## A screen of crystals that contain niobium by minimum direct gap

Which of 9 crystals that contain niobium has a minimum direct gap of 1.7 eV, within 0.1 eV? The minimum direct gap was calculated for one candidate at a time with PBE+rVV10L in VASP 6.6.1. Before these calculations, all structures were relaxed with PBEsol.

The table below lists the mean atomic mass of each candidate, which is already known.

| candidate | mean atomic mass (u) |
|---|---|
| YNbPb2O6 (Fm-3m) | 69.2 |
| NbBiO4 (Cmmm) | 61.0 |
| Sr3NbGaO7 (I4mm) | 44.8 |
| YNbO4 (Pmn2_1) | 41.0 |
| NaNbO3 (R3m) | 32.8 |
| TaNbCu6Te8 (P-42m) | 104.7 |
| LiNbO3 (R-3c) | 29.6 |
| ScNbO4 (Pmn2_1) | 33.6 |
| ScNbPb2O6 (Fm-3m) | 64.8 |

The selection is guided by earlier results for crystals that contain niobium: in these, a higher mean atomic mass mostly goes with a smaller minimum direct gap.

The search begins with NaNbO3, which gives 3.4 eV.

As the result exceeds the target, the search moves to a higher mean atomic mass. The next candidate, YNbPb2O6 (69.2 u), yields 2.3 eV.

To lower the result, a candidate with a higher mean atomic mass is needed. TaNbCu6Te8, at 104.7 u, gives 1.3 eV.

No untried candidate has a mean atomic mass in the range from 69.2 u to 104.7 u, which is where the results so far and the guiding rule place the wanted crystal. The search therefore stops here. The nearest value obtained was 1.3 eV, for TaNbCu6Te8.